We searched for the biaxial strain in the (001) plane that gave Al2Mo (P4/mmm) a density of 4.32 g/cm³, within 0.01 g/cm³. The calculations used PET-OMat-S in UPET. The answer had to come from runs at -1.5, -0.75, 0, +0.75 and +1.5 %. Those were the only settings allowed.

We started at 0 %. The result was 4.34 g/cm³.

So far the result was too high. It is known that stretching a crystal usually lowers its density. That pointed to +0.75 % as the next setting. The run gave 4.29 g/cm³. We stopped here. The neighbours 0 % and +0.75 % gave results on either side of the target of 4.32 g/cm³, but both fell outside the tolerance. The closer was 0 %, at 4.34 g/cm³. Interpolating linearly between them gave roughly +0.30 %.